I want to find the share of Ag replaced by Pt at which the density of Al2AgAu (P-1) reaches 9.0 g/cm³, within 0.1 g/cm³, using HSE06 calculations in the unnamed plane-wave code. My runs have to be done at one of 0, 25, 50, 75 and 100 %.

At 0 % the result is 8.8 g/cm³. My starting point was already at the end of the range, and the result there was too low. That leaves only one direction to go, so the next run was 25 %, which gave 9.4 g/cm³. I found no setting that works. Between the adjacent settings 0 % and 25 % the result passes through 9.0 g/cm³, but neither run is within tolerance. The nearer one is 0 % at 8.8 g/cm³. Drawing a straight line between the two results, I would expect the target at roughly 8 %.